Screening crystals that contain indium by effective electron mass

Among 14 crystals that contain indium, we look for an effective electron mass of 0.32 mₑ, with a tolerance of 0.02 mₑ. The effective electron mass is calculated with SCAN in GPAW, one crystal after another. Structure relaxation had been done separately, with r2SCAN.

Earlier calculations give the minimum direct gap for every candidate, as listed here.

| candidate | structure | minimum direct gap (eV) |
|---|---|---|
| Al2Ga3InP6 | P3m1 | 1.60 |
| In2SiGeO7 | Cm | 3.09 |
| AlGa2InO6 | R3 | 3.49 |
| Na3InF6 | Fm-3m | 5.64 |
| Zn2Ga3InO8 | R-3m | 2.57 |
| In5AsP4 | Cm | 0.67 |
| Ga2InAs2P | Imm2 | 0.81 |
| Zn2Al3InO8 | R-3m | 3.55 |
| YScIn2N4 | P4mm | 1.09 |
| YScInN3 | Imm2 | 1.99 |
| AlGaInN3 | Cm | 1.66 |
| Sc3Zn2InO8 | R-3m | 3.54 |
| Li2GaInS4 | I-42m | 2.48 |
| GaInN2 | P3m1 | 0.60 |

In earlier results for crystals that contain indium, a larger minimum direct gap usually came with a larger effective electron mass. The search makes use of this.

The first candidate is AlGaInN3, and its effective electron mass comes out as 0.18 mₑ. That falls short. A crystal with a larger minimum direct gap is next, namely In2SiGeO7 at 3.09 eV, giving 0.32 mₑ. This crystal is the one we were looking for.